Determination of the biaxial strain in the (001) plane required for a given volume per atom of Al3GaSb2P2 (P-4m2)

The target is a volume per atom of 25.78 Å³ for Al3GaSb2P2 (P-4m2), with a tolerance of 0.03 Å³. The biaxial strain in the (001) plane is varied between runs, each calculated with PBE in VASP. At settings other than 0, +1, +2 and +3 %, no runs could be done.

A first run is made at 0 %. It gives 25.09 Å³. It is known that stretching a crystal usually gives it more volume. With the current value too low, the search therefore moves to +2 %, where the result is 25.57 Å³. Drawing a straight line through the two most recent results gives an estimate of about +2.9 %. At the nearest available setting, +3 %, the value is 25.79 Å³. Since this value satisfies the tolerance, the search terminates after three runs.